Target: an effective hole mass of 0.55 mₑ, within 0.10 mₑ. Candidates: 10 crystals of three elements. Method: PBEsol in CP2K, one candidate per run. Earlier calculations provide the following values of minimum direct gap.

```
candidate           minimum direct gap (eV)
Al2InN3 (I-4m2)                        1.70
Sr4Hf3O10 (I4/mmm)                     3.97
LiH2N (I-4)                            3.45
Ca2Ta2O7 (Fd-3m)                       2.34
CsInCl4 (P4_2/nmc)                     3.67
B3AsP2 (Cmc2_1)                        1.31
Al2SeS (Pmn2_1)                        1.80
Si4SnC5 (R3m)                          2.27
Zn4Te3S (Cm)                           0.53
YScO3 (P3m1)                           4.03
```

The choice follows a trend from earlier results for crystals of three elements: where the minimum direct gap is larger, the effective hole mass is mostly larger.

1. A first calculation, for YScO3, gives 0.87 mₑ.
2. Since the value is too high, we try CsInCl4. Its minimum direct gap of 3.67 eV is smaller. The result is 4.33 mₑ.
3. For CsInCl4, the value went the wrong way. The minimum direct gap alone does not decide the result. We continue. Since the value is too high, we try Zn4Te3S. Its minimum direct gap of 0.53 eV is smaller. The result is 0.21 mₑ.
4. Since the value is too low, we try Al2InN3. Its minimum direct gap of 1.70 eV is larger. The result is 0.49 mₑ.

The result is close enough to 0.55 mₑ, so this is the crystal looked for.